## Search over biaxial strain in the (001) plane for the density of B2AsN (C2/m)

At which biaxial strain in the (001) plane does the density of B2AsN (C2/m) reach 4.14 g/cm³, within 0.01 g/cm³? Calculations with rVV10 in the unnamed code answer this. The data set covers -3, -2, -1 and 0 % and no other settings.

The first run, at -2 %, gives 4.22 g/cm³. The last value was too high. It is known that stretching a crystal usually lowers its density. The next run therefore uses 0 %, and the result is 4.06 g/cm³. A linear estimate from the last two runs gives about -1.0 %. We run at the nearest setting, -1 %, and get 4.14 g/cm³. This is close enough to 4.14 g/cm³. The search is complete.